### A target band gap among crystals that contain magnesium

Out of 8 crystals that contain magnesium, one with a band gap of 0.362 eV is sought, within 0.080 eV. Each candidate is calculated in turn with PBE in SIESTA. Known values of the mean nearest-neighbour distance, from earlier calculations, are listed for each candidate below.

| candidate | mean nearest-neighbour distance (Å) |
|---|---|
| SrMgCuAs2 (P3m1) | 2.70 |
| SrMg2 (I4/mmm) | 3.31 |
| MgCdHg2Te4 (Pc) | 2.86 |
| Mg3Te2Se (P6_3mc) | 2.71 |
| MgCdSnO3 (Pmm2) | 2.06 |
| Mg10InPb (P-62m) | 3.17 |
| SrMgO4 (P2_1/c) | 1.77 |
| Mg2AsI (P3m1) | 2.75 |

For crystals that contain magnesium, earlier results show that the band gap is mostly smaller where the mean nearest-neighbour distance is larger. This helps in choosing which candidate to try. The first calculation, for SrMg2, gives 0.000 eV. That is too low, so the next candidate has a smaller mean nearest-neighbour distance: MgCdHg2Te4, with 2.86 Å. It gives 0.309 eV. This crystal meets the target, which ends the search after two runs.